This section determines which biaxial strain in the (0001) plane brings the in-plane stress of Ni3Pb2S2 (R-3m) to 2.0 GPa within 0.2 GPa, using PBEsol in GPAW 26.7.0. Calculations are available only at -2, -1, +1 and +2 %.

A first calculation at +1 % yields 1.1 GPa. It is known that more stretching needs more tensile stress. Given a result that is too low, the search continued with +2 %, which gave 2.1 GPa. The value falls within the tolerance, which ends the search after two runs. Interpolation between the runs places the exact value of 2.0 GPa at about +1.90 %.